**Search over strain along [100] under uniaxial stress for a target density in Ge9Pb (Imm2)**

At which strain along [100] under uniaxial stress does the density of Ge9Pb (Imm2) come to 5.72 g/cm³, within 0.01 g/cm³? The question was answered with PBE calculations carried out in GPAW. Runs are available at -4.5, -3, -1.5 and 0 % and at no other settings, which means the setting in question can only be one of these.

A first calculation at -3 % yields 5.67 g/cm³. It is known that stretching a crystal usually lowers its density. With the current value too low, this pointed the search toward -4.5 %, and the run there gave 5.72 g/cm³. The result is within the tolerance of the target, which concludes the search.